# A wanted band gap among crystals that contain tellurium

Among 14 crystals that contain tellurium, we seek one whose band gap is 4.7 eV, to within 0.1 eV. Runs in GPAW 26.7.0 with GLLB-SC give the band gap candidate by candidate. The geometries are those relaxed beforehand with r2SCAN. The table gives the known mean atomic mass of each candidate.

| candidate | mean atomic mass (u) |
|---|---|
| Ge2Sn6Te2Se5S (Pm) | 96.23 |
| Cd2TeSe (P-4m2) | 107.85 |
| MgCdTe2 (P3m1) | 97.98 |
| Pb3TeSe2 (C2/m) | 151.19 |
| Cd2PbTe2Se (Imm2) | 127.70 |
| Sn2Pb4Te4SeS (Cm) | 140.64 |
| Sn2TeS3 (C2) | 76.87 |
| Rb2Te (antifluorite) | 99.51 |
| MgZn5Te6 (Pmm2) | 93.07 |
| Na2TeO3 (Pma2) | 36.93 |
| Pb2TeSe (Cm) | 155.24 |
| GeTe (P6_3/mmc) | 100.11 |
| Mg2TeSe (P-4m2) | 63.80 |
| In2CdTe4 (I-4) | 121.78 |

In crystals that contain tellurium, a higher mean atomic mass usually comes with a smaller band gap, according to earlier results. The search relies on this.

The candidate In2CdTe4 goes first and gives 1.6 eV. The result falls short of the target. We move to a lower mean atomic mass and pick Na2TeO3 (36.93 u), which gives 4.7 eV. That is within the tolerance, so this crystal is the one sought. The search stops here.